To find a maximum zone-centre phonon frequency without LO shift of 305.72 cm⁻¹ within 20.00 cm⁻¹ among 12 crystals that contain gallium, candidates are calculated one at a time with PBEsol in the unnamed plane-wave code. Values of bulk modulus for all candidates, taken from earlier calculations, are as follows.

| candidate | structure | bulk modulus (GPa) |
|---|---|---|
| RbGaTe2 | P6_3/mmc | 31.85 |
| Ba2TaGaO6 | P4/mmm | 162.64 |
| Ga3In2As2P3 | R3m | 69.12 |
| AlGa2In3N6 | P3m1 | 157.32 |
| AlGaAu2O4 | R-3m | 183.41 |
| Sc2Ga2InN5 | C2/m | 200.59 |
| GaSb3P4 | Cm | 38.47 |
| YGaO3 | R32 | 173.24 |
| AlGa8Ni6 | R-3 | 143.42 |
| Ga5AsP3N | Imm2 | 92.50 |
| GaBP2 | Ima2 | 113.46 |
| Ga2Pt | antifluorite | 129.30 |

For crystals that contain gallium, earlier results indicate that the maximum zone-centre phonon frequency without LO shift is mostly higher where the bulk modulus is higher. This guides the choice.

We start with Sc2Ga2InN5, whose maximum zone-centre phonon frequency without LO shift comes out as 644.60 cm⁻¹.

Since the result is too high, we turn to a lower bulk modulus and take GaBP2 (113.46 GPa). It gives 717.60 cm⁻¹.

Contrary to the rule of thumb, the result moved away from the target with GaBP2. Factors other than the bulk modulus play a role, and we go on. A lower bulk modulus should lower the result, so RbGaTe2 (31.85 GPa) is calculated next, giving 180.47 cm⁻¹.

A straight line through the last two points gives a bulk modulus of about 50.88 GPa. We take GaSb3P4, whose bulk modulus of 38.47 GPa is nearest among those left, and obtain 301.52 cm⁻¹.

This crystal matches the target of 305.72 cm⁻¹ within tolerance and is the one sought, found after four runs.